Among 8 crystals of the CsCl type, one with a net spin moment per atom of 1.793 μB, within 0.050 μB, is sought. Calculations use PW91 in SIESTA, for one candidate at a time.

The mean nearest-neighbour distance of each candidate is known from earlier calculations. The values are listed below.

| candidate | mean nearest-neighbour distance (Å) |
|---|---|
| TiAg | 2.8407 |
| MnZn | 2.5875 |
| FePd | 2.6435 |
| FeNi | 2.4756 |
| FePt | 2.6586 |
| CoPt | 2.6139 |
| FeCo | 2.4695 |
| TiAu | 2.8313 |

The choice follows a trend seen in earlier results for crystals of the CsCl type. Those with a larger mean nearest-neighbour distance mostly have a smaller net spin moment per atom.

1. The search begins with MnZn, which gives a net spin moment per atom of 1.490 μB.
2. The value falls short of the target. A smaller mean nearest-neighbour distance is called for. FeNi has 2.4756 Å and gives 1.785 μB.

This meets the target of 1.793 μB, so the search ends here.